**Which biaxial strain in the (001) plane gives BaSrHfTiO6 (Pmmm) the required density**

The task is to find the biaxial strain in the (001) plane at which the density of BaSrHfTiO6 (Pmmm) reaches 6.606 g/cm³, within 0.007 g/cm³. PBE calculations in GPAW provide the answer. We can run calculations only at -0.5, 0, +0.5 and +1 %.

A first calculation at -0.5 % returns 6.699 g/cm³. The current result is too high, and stretching a crystal usually lowers its density. The search therefore tries 0 % next and obtains 6.654 g/cm³. A linear estimate from the last two results points to roughly +0.53 %, so the next run goes to +0.5 %, the closest available setting, and returns 6.608 g/cm³. This is close enough to 6.606 g/cm³ to meet the tolerance, so no further runs follow.

The table below lists every run described above, in the order we made them.

| strain (%) | density (g/cm³) |
|---|---|
| -0.5 | 6.699 |
| 0 | 6.654 |
| 0.5 | 6.608 |